### A target maximum zone-centre phonon frequency without LO shift among crystals of three elements

We look for a maximum zone-centre phonon frequency without LO shift of 377 cm⁻¹, within 20 cm⁻¹, among 12 crystals of three elements. One crystal is calculated at a time. The method is optB88-vdW, and the program is SIESTA 5.4.2.

The following values of the mean nearest-neighbour distance were calculated earlier. There is one per candidate.

\begin{tabular}{lrr}
\hline
candidate & structure & mean nearest-neighbour distance (Å) \\
\hline
MoSeS & P3m1 & 2.491 \\
Ge2SeS & R-3m & 2.798 \\
ZrTiS4 & P-3m1 & 2.511 \\
ZrHfN2 & P4/mmm & 2.289 \\
ZnSiN2 & R-3m & 2.012 \\
TiSiO4 & Cmmm & 1.844 \\
PtSnS4 & P2/m & 2.467 \\
ZrSnS4 & Imma & 2.595 \\
Al3BiSb2 & I-4m2 & 2.731 \\
ZrSeS & P3m1 & 2.623 \\
LiMgBi & P4/nmm & 2.931 \\
TiZnNi2 & Pmmm & 2.537 \\
\hline
\end{tabular}

For crystals of three elements, earlier data link mean nearest-neighbour distance and maximum zone-centre phonon frequency without LO shift in opposite directions. A larger mean nearest-neighbour distance mostly comes with a lower maximum zone-centre phonon frequency without LO shift. The search follows this link.

The search starts with ZrSeS. The result is 302 cm⁻¹. The value falls short of the target. The search moves to a smaller mean nearest-neighbour distance. MoSeS has 2.491 Å and gives 366 cm⁻¹. The value for MoSeS, 366 cm⁻¹, is within the tolerance. The search is complete.